At what pressure does the Fermi velocity of Sb (Pm-3m) come to 16.08 ×10⁵ m/s, to within 0.01 ×10⁵ m/s? I looked for it with LAK, run in VASP 6.6.1. At the moment the only settings I can compute are 0, 0.5, 1 and 1.5 GPa.

The first run, at 0 GPa, gives 15.83 ×10⁵ m/s. Since the first run already used a setting at the end of the range, there was nowhere to go but back. Its value had been too low. I moved to 1 GPa. That run gives 16.00 ×10⁵ m/s. A straight line through the last two runs reaches the target at about 1.47 GPa. The nearest available setting is 1.5 GPa, which gives 16.07 ×10⁵ m/s. That is within the tolerance, so the search stops here.